### Data for SnSiO4 (Pmma): minimum direct gap against pressure

For SnSiO4 (Pmma), the pressure is to be found at which the minimum direct gap equals 5.388 eV to within 0.020 eV. The question is answered by calculations with GLLB-SC, using GPAW 26.7.0. The geometries were taken from an earlier relaxation with r2SCAN. No settings other than 0, 1.5, 3, 4.5 and 6 GPa were considered in the calculations.

The search is started at 0 GPa, where 5.264 eV is obtained.

The extreme setting used first gave too low a value. Consequently, only the settings on one side were left to be tried, and the run with 3 GPa followed, yielding 5.503 eV.

The last two runs, joined by a straight line, place the target at about 1.6 GPa. At 1.5 GPa, the nearest setting available, 5.387 eV is obtained.

This value lies within the tolerance, so the search was concluded after three runs.